Tuning the volume per atom of BiPO4 (Cmcm) through the biaxial strain in the (010) plane

At which biaxial strain in the (010) plane does the volume per atom of BiPO4 (Cmcm) come to 14.04 Å³, within 0.03 Å³? This is answered with calculations using PET-OMat-S in UPET. At settings other than 0, +0.75, +1.5 and +2.25 %, no runs could be done.

The search begins at 0 %, and the result there is 13.87 Å³. Up to this point the value was too low. It is known that stretching a crystal usually gives it more volume, so the search moved to +1.5 % and obtained 14.22 Å³. A straight line through the last two runs reaches the target at about +0.73 %. The nearest available setting is +0.75 %, which gives 14.05 Å³. This is within the tolerance, so the search ended after three runs.

The runs described so far are summarised below in the order in which they were made.

```
strain (%),volume per atom (Å³)
0,13.87
1.5,14.22
0.75,14.05
```